The task was to find the share of Al replaced by Ge at which the volume per atom of AlNi (CsCl type) reached 11.836 Å³, within 0.040 Å³. This was determined with r2SCAN+rVV10 calculations in the unnamed code. The available runs covered 0, 25, 50, 75 and 100 %, and nothing in between or beyond.

At 0 %, the initial run yielded 11.663 Å³. The initial setting was at one end of the range, and the result was too low. All remaining candidates lay on one side of it. The next run used 50 % and gave 11.814 Å³. The tolerance was met, and the search ended here.